## Screening films that contain zinc for a chosen surface energy

Among 12 films that contain zinc, we look for one whose surface energy equals 1.200 J/m² to within 0.050 J/m². The surface energy is calculated with LDA in VASP 6.6.1, one candidate after another. Each candidate's mean nearest-neighbour distance is already available from earlier calculations, and the table below sets these values out.

```
candidate        crystal structure    film  mean nearest-neighbour distance (Å)
MgZn4S5(11-20)                 R3m   3.8 Å                                2.226
ZnPd(11-20)                   R-3m   7.1 Å                                2.530
ZnSnSb2(110)                 I-42d   6.6 Å                                2.647
ScZnAlO4(11-20)                R3m   8.0 Å                                1.875
Li3Zn2SbO6(010)               C2/m   9.0 Å                                1.982
Zn2CdTe3(11-20)               P3m1   8.7 Å                                2.598
Zn2TeSe(11-20)                P3m1   6.1 Å                                2.419
ZnSe(110)              zinc blende   5.9 Å                                2.372
ZnTe(110)              zinc blende   4.2 Å                                2.531
ZnGaNiBi(11-20)               P3m1   8.1 Å                                2.422
Mg3Zn2O5(100)                 C2/m  17.1 Å                                2.018
Mg3ZnS4(110)                P4/mmm   5.1 Å                                2.462
```

Earlier results for films that contain zinc show that those with a larger mean nearest-neighbour distance mostly have a lower surface energy, and this guides our choice among the candidates. The first candidate is Zn2TeSe(11-20), and the calculation gives a surface energy of 0.404 J/m². As the last result is too low, we pick MgZn4S5(11-20), whose mean nearest-neighbour distance of 2.226 Å is smaller, and find 0.529 J/m². Since the value is too low, the search turns to a smaller mean nearest-neighbour distance, choosing Li3Zn2SbO6(010) (1.982 Å). It gives 1.212 J/m². Since this is within the tolerance of the target, this crystal is the one we were looking for.